This entry documents a search among 11 aluminium-doped crystals for a maximum gap near the Fermi level of 3.0 eV (tolerance 0.2 eV), evaluating candidates individually with PBEsol in Quantum ESPRESSO.

Values of distance to the site's neighbours from earlier calculations are available for all candidates and are shown here.

```
candidate,crystal structure,defect,mean distance to neighbours (Å)
GeSnO4,Cmmm,"Al-doped, cell of 24 atoms",1.9316
ZnBe3O4,I-42m,"Al-doped, +0.5% biaxial strain in the (001) plane, cell of 40 atoms",1.7792
SiPbC2,P3m1,"Al-doped, cell of 48 atoms",2.0744
WSnO5,C2,"Al-doped, cell of 28 atoms",1.9338
Si3GeO8,Cmmm,"Al-doped, cell of 24 atoms",1.8715
Si2GeN4,Cc,"Al-doped, cell of 28 atoms",1.8809
Li2SiO3,Cmc2_1,"Al-doped, cell of 36 atoms",1.7601
CaCd2P2,P-3m1,"Al-doped, cell of 30 atoms",2.7416
SiGeO4,Pmmm,"Al-doped, cell of 36 atoms",1.8643
Si3Ge3N8,P-6,"Al-doped, cell of 28 atoms",1.8436
Cd5Te4Se,R3m,"Al-doped, cell of 30 atoms",2.6605
```

The search draws on a tendency seen in earlier results for aluminium-doped crystals, where those with a larger distance to the site's neighbours mostly have a smaller maximum gap near the Fermi level.

Al-doped SiPbC2 is taken first. Its maximum gap near the Fermi level comes out as 0.2 eV. This result is too low. A crystal with a smaller distance to the site's neighbours is therefore next. This is Al-doped Li2SiO3, with a distance to the site's neighbours of 1.7601 Å. It gives 5.0 eV. The straight line through the two most recent results reaches the target at a distance to the site's neighbours of about 1.8911 Å. Al-doped Si2GeN4, whose distance to the site's neighbours of 1.8809 Å is nearest, yields 3.0 eV. As the result falls within the tolerance, this crystal is the one the search was for.